The volume per atom of HfSnSe2S2 (P3m1) as a function of biaxial strain in the (0001) plane

We look for the biaxial strain in the (0001) plane that brings the volume per atom of HfSnSe2S2 (P3m1) to 22.40 Å³, to within 0.06 Å³, calculating with LDA in VASP 6.6.1. Calculations were possible only at -3.6, -2.4, -1.2 and 0 %.

Our first run is at 0 %, and it comes out at 22.75 Å³.

The value so far is too high. Since stretching a crystal usually gives it more volume, the next setting should lie on the side that corrects this, so we try -2.4 %, which gives 21.98 Å³.

Drawing a straight line through the last two results, we expect the target at about -1.1 %. The nearest setting we can use is -1.2 %. It gives 22.37 Å³.

That is close enough to the target of 22.40 Å³, and the search stops after three runs.

Below is the full list of runs from this part of the work, in chronological order.

```
strain (%),volume per atom (Å³)
0,22.75
-2.4,21.98
-1.2,22.37
```